Tuning the lattice parameter a of In4Se3S (single layer) by share of Se replaced by Te

The question here concerns In4Se3S (single layer): for what share of Se replaced by Te is its lattice parameter a equal to 4.2427 Å, within 0.0100 Å? I address it with PBE, as implemented in VASP 6.6.1. Calculations are available only at the following settings: 0, 33.3, 66.7 and 100 %.

A first calculation at 0 % yields 4.0445 Å. I began at one end of the range of settings, and the result there was too low. All remaining candidates lie on the opposite side, so the second run uses 33.3 %. It gives 4.1241 Å. The direction was right, the distance too small. Going on to 66.7 %, I find 4.2002 Å. On a linear estimate from the last two runs, the target lies at about 85 %. The next run was therefore at 100 %, which is as close as the settings allow, and it gives 4.2747 Å. The search ends without a setting that satisfies the tolerance. I find the target of 4.2427 Å enclosed by the results of the neighbouring settings 66.7 % and 100 %, yet both miss it by too much. The closest result is 4.2747 Å, for 100 %. Interpolating linearly between the two, I estimate that the target would be reached at about 86 %.

I summarise the runs of this section in the table below, keeping the order in which they were done.

```
share replaced (%)   a (Å)
0                   4.0445
33.3                4.1241
66.7                4.2002
100                 4.2747
```